**Finding the number of layers that gives InS (R-3m) the wanted minimum direct gap**

The task is to find the number of layers that brings the minimum direct gap of InS (R-3m) to 1.0 eV, within 0.1 eV, using rVV10 in the unnamed plane-wave code. Our options for the calculation are 1, 2, 3 and 4 layers. Any answer has to be one of these.

We start at 1 layer and get 1.6 eV. Look at where we started: an end of the range, and the value was already too high. Only one direction is left, so we go to 2 layers, which gives 1.1 eV. Here the result is inside the tolerance, and the search is done after two runs.